The task is to find, among 11 crystals of three elements, one whose mean nearest-neighbour distance is 2.4933 Å within 0.0200 Å. Candidates are calculated one by one with LDA, using GPAW 26.7.0. As a guide, the known mean atomic mass of each candidate is collected in the table that follows.

| candidate | structure | mean atomic mass (u) |
|---|---|---|
| Bi2SbTe3 | P-3m1 | 153.8 |
| TaWMo2 | Heusler | 139.2 |
| Ca2PI | R-3m | 59.5 |
| MgInNi2 | Heusler | 64.1 |
| Ge2Sb2S5 | P-3m1 | 61.0 |
| TiNbSi2 | Pmmm | 49.2 |
| WMoSe4 | P-6m2 | 99.3 |
| TaCu3Te4 | P-43m | 110.2 |
| AlB2As3 | P3m1 | 45.6 |
| CdPb2Te3 | P-3m1 | 151.6 |
| ScGaPd2 | Heusler | 81.9 |

Earlier results for crystals of three elements show that those with a higher mean atomic mass mostly have a larger mean nearest-neighbour distance. This trend guides the choice of candidates. We begin with AlB2As3, which gives 2.1116 Å. Being too low, the value points to a higher mean atomic mass. Accordingly, WMoSe4 (99.3 u) is calculated next, giving 2.5043 Å. The crystal sought is therefore this one, found within the tolerance of the target after two runs.